# Pressure needed for a target lattice parameter c in TaWMo2Si8 (Cmm2)

Target: lattice parameter c of TaWMo2Si8 (Cmm2) at 9.104 Å ± 0.005 Å. Variable: pressure. Method PBE, program CP2K 2026.2. Runs are available only at 0, 1.5, 3 and 6 GPa.

First run at 0 GPa gives 9.150 Å. Value so far is too high. Since pressure usually shortens the lattice parameters, the next setting is 3 GPa, which gives 9.102 Å. That meets the tolerance. No further runs needed.